Strain along [1-100] under uniaxial stress and the minimum direct gap of Al2O3 (R-3c)

At which strain along [1-100] under uniaxial stress does Al2O3 (R-3c) reach a minimum direct gap of 5.866 eV, to within 0.020 eV? This is settled by PBEsol calculations run in VASP. Runs can be done at -1.5, 0, +1.5 and +3 % only.

Starting point 0 % yields 6.035 eV. That is too high, and one run does not show which way to move, so a second run goes at -1.5 %. It gives 6.096 eV.

Drawing a straight line through the two latest results puts the target at about +4.2 %, so +3 % is used as the nearest available setting. Result: 5.694 eV. Fitting a straight line to the last pair of runs points to about +1.1 %. At +1.5 %, the nearest setting on offer, the result is 5.868 eV. This meets the tolerance. Search finished.